Selection of crystals that contain oxygen by minimum direct gap

Among 12 crystals that contain oxygen, a crystal with a minimum direct gap of 7.1 eV within 0.2 eV is sought. The minimum direct gap is obtained for one candidate after another from G0W0@PBE calculations in VASP 6.6.1. Prior to these calculations, all structures were relaxed with PBE. Each candidate is listed below together with its known mean atomic mass.

```
candidate  structure  mean atomic mass (u)
ScGa2InO6         Cm                    40
MgO         P6_3/mmc                    20
Mg3ZnO4         Pmmm                    25
LiIO4         I4_1/a                    33
Sr2CaMoO6      Fm-3m                    41
BeO        rock salt                    13
W2TeO9          Cmmm                    53
ScBiTeO2        I4mm                    83
HfSiO4          Cmmm                    45
LiBiO3          R-3c                    53
MgTiO3           R-3                    24
HfAl2CdO6      P-3m1                    44
```

Among crystals that contain oxygen, a higher mean atomic mass has in earlier results mostly gone with a smaller minimum direct gap. The choice of candidates is guided accordingly. A first calculation, for HfSiO4, gives 3.7 eV. To raise the result, the next crystal has a lower mean atomic mass: MgO, at 20 u. Its calculation gives 5.5 eV. The result lies below the target, so BeO is taken next because of its lower mean atomic mass of 13 u. It gives 10.9 eV. The search is closed without a match. Based on the results obtained and the rule used to guide the search, the desired crystal should have a mean atomic mass between 13 u and 20 u, but none of the remaining candidates falls in that range. The closest result was that of MgO, at 5.5 eV.